**The lattice parameter a of PtSe2 (single layer) as a function of share of Se replaced by S**

Calculations with GFN1-xTB, run in tblite, were set up to find the share of Se replaced by S at which the lattice parameter a of PtSe2 (single layer) reached 3.626 Å, give or take 0.006 Å. Only a fixed set of settings was available for the simulations: 0, 33.3, 66.7, 83.3 and 100 %.

At 83.3 %, the starting point, the result was 3.606 Å. Since the result fell short and a single run said nothing about the direction, 100 % was tried next. It gave 3.589 Å.

According to a linear estimate from the last two points, the target lay at about 64 %. The run at 66.7 %, the nearest setting, gave 3.624 Å. That settled it. The result lay within the tolerance, and three runs had been enough.